The task is to locate the biaxial strain in the (100) plane for which the in-plane stress of In4Se3S (Cm) equals 1.455 GPa, with a tolerance of 0.200 GPa. All runs use PBE+D3(BJ) in SIESTA. Because the runs were restricted to -3, -1.5, +1.5 and +3 %, intermediate settings are not considered here.

A first calculation is made at −3 % and gives −2.552 GPa. As the result is too low and more stretching needs more tensile stress, the search moves to +1.5 %. That run gives 1.050 GPa.

The last step moved in the right direction but not far enough. A run further on, at +3 %, gives 1.966 GPa. The target 1.455 GPa falls between the results for +1.5 % and +3 %, which are adjacent settings. Both miss the tolerance. Closest: +1.5 %, at 1.050 GPa. A straight line between the two results crosses the target near +2.2 %.